Which biaxial strain in the (001) plane gives In2BP3 (I-4m2) a density of 4.826 g/cm³? We accept results within 0.010 g/cm³. The calculations use Quantum ESPRESSO with PBEsol. The available settings are -3.6, -2.4, -1.2 and 0 %. Runs at any other setting are not possible.

At 0 %, the first run gives 4.609 g/cm³. With the value too low, and knowing that stretching a crystal usually lowers its density, we choose -1.2 %. This run gives 4.675 g/cm³. A straight line through the last two runs reaches the target at about -3.9 %. The nearest available setting is -3.6 %. It gives 4.819 g/cm³. This is close enough to 4.826 g/cm³. The search ends after three runs.

The next table gives every run from this text, from first to last.

| strain (%) | density (g/cm³) |
|---|---|
| 0 | 4.609 |
| -1.2 | 4.675 |
| -3.6 | 4.819 |